This section asks one question. What biaxial strain in the (001) plane gives CrPTe3 (C2/m) a volume per atom of 26.653 Å³, within 0.060 Å³? Runs with rev-vdW-DF2 in VASP 6.6.1 settle it. Only the settings -2, -1, 0, +1 and +2 % are available for runs.

The search begins at 0 %, with a result of 26.970 Å³. The value so far is too high. It is known that stretching a crystal usually gives it more volume. The next run therefore used -2 % and gave 26.367 Å³.

The last two runs define a straight line. It meets the target near -1.1 %. The nearest setting we can use is -1 %, which gives 26.678 Å³. This is within the tolerance, and the search ends.

The table below lists all runs in the order they were made.

```
strain (%)	volume per atom (Å³)
0	26.970
-2	26.367
-1	26.678
```